# Tuning the density of Ti2AlCu (Cmmm) by pressure

This search determines the pressure that gives Ti2AlCu (Cmmm) a density of 5.360 g/cm³ within 0.010 g/cm³. Each run is an r2SCAN calculation in GPAW. Only the following settings can be computed: 0, 2, 4 and 6 GPa.

A first run at 0 GPa yields 5.128 g/cm³. The next run uses 2 GPa and gives 5.206 g/cm³. It was chosen because the value so far is too low and pressure raises the density. Fitting a straight line to the last two results puts the target near 5.9 GPa. The run is made at 6 GPa, the nearest available setting, giving 5.353 g/cm³. This run is within the tolerance. No further settings are tried.